**Picking a crystal with a given shear modulus from crystals of space group P-3m1**

We are looking for a crystal among 15 crystals of space group P-3m1 with a shear modulus of 175 GPa, give or take 7 GPa. Each candidate is calculated in turn with PET-MAD-S 1.6 in UPET. From previous calculations, we already know the mean nearest-neighbour distance of every candidate. They are listed below.

| candidate | mean nearest-neighbour distance (Å) |
|---|---|
| Si2Ge | 2.37 |
| V3WAs4 | 2.49 |
| Mg3Se2S | 2.68 |
| Ge2PbS3 | 2.77 |
| GaIn2H9 | 1.80 |
| HfW2MoN4 | 2.20 |
| TaMo2N3 | 2.19 |
| Ag2AuSn | 2.90 |
| Na5Li | 3.50 |
| Hf6CN5 | 2.26 |
| Ti3Mo3C2N4 | 2.17 |
| LiAl2Cu | 2.47 |
| CuAu3Sn4 | 2.73 |
| LaY2Cd3 | 3.23 |
| WMoB4 | 1.94 |

In earlier results for crystals of space group P-3m1, the crystals with a lower shear modulus were mostly the ones with a larger mean nearest-neighbour distance, so we use the mean nearest-neighbour distance to guide the search.

The first candidate is WMoB4, and its shear modulus comes out as 194 GPa. That is too high. The next candidate, Ti3Mo3C2N4, has a larger mean nearest-neighbour distance (2.17 Å) and gives 173 GPa. This is close enough to the target of 175 GPa, so the search ends with this crystal after two runs.